The task is to find the pressure at which ZnSnO2 (P4mm) has a lattice parameter c of 12.818 Å, within 0.020 Å, using PBE+D3(BJ) in VASP. Calculations are available only at the following settings: 0, 0.5, 1 and 1.5 GPa.

A first run is made at 0 GPa. It gives 13.088 Å.

The value so far is too high. Since pressure usually shortens the lattice parameters, the next run uses 1 GPa, which gives 12.830 Å.

The value falls inside the tolerance around the target, 12.818 Å, and the search ends.